## Finding the biaxial strain in the (0001) plane that gives GaInP2 (P3m1) the band gap we want

So, for GaInP2 (P3m1): which biaxial strain in the (0001) plane brings its band gap to 1.432 eV, to within 0.030 eV? We'll work it out with HSE06, using VASP. Keep in mind that the choices are -3, -1.5, 0, +1.5 and +3 %. We can't do a run at any other setting.

The first run, at 0 %, gives 1.336 eV. That's too low, and from one run we can't tell which way to go, so we try -3 %. It gives 1.586 eV. From a straight line through the last two runs, the target should be around -1.2 %. We run at -1.5 %, the nearest available setting, and get 1.499 eV. At this point there's nothing left to try: -1.5 % and 0 % are neighbours, 1.432 eV lies between their results, and both are outside the tolerance. The nearer one is -1.5 %, giving 1.499 eV. A linear estimate places the target at about -0.9 %.